A wanted strain normal to the plane for Cr4AlGaC2 (P-6m2), reached by changing the biaxial strain in the (0001) plane

Goal: the biaxial strain in the (0001) plane at which the strain normal to the plane of Cr4AlGaC2 (P-6m2) reaches 0.6 %, within 0.1 %. Calculations use PET-MAD-S 1.6 in UPET. The available settings are -1, -0.5, +0.5 and +1 %. No others can be run.

Run 1, at +1 %: -0.7 %. A crystal that is stretched in a plane usually gets thinner across it. The value so far is too low. So -0.5 % is tried next. It gives 0.3 %. The last two points on a straight line give about -0.95 % for the target. The run goes to -1 %, the nearest option, and gives 0.6 %. The value is within the tolerance. The target was 0.6 %. Runs made: three runs.